To find the pressure that gives LaAgO2 (R-3m) a lattice parameter c of 18.1668 Å (within 0.0200 Å), I ran the unnamed code with PBE+SOC at several settings. Keep in mind that the settings are limited to 0, 2.5, 5 and 10 GPa.

The starting point was 0 GPa, which gave 18.5313 Å. The value so far is too high. We know that pressure usually shortens the lattice parameters. So I tried 2.5 GPa next. It gives 18.4167 Å. Drawing a straight line through the last two points gives about 8.0 GPa. The closest I could run was 10 GPa, which gave 18.1560 Å. This lies within the tolerance of the target. The search took three runs.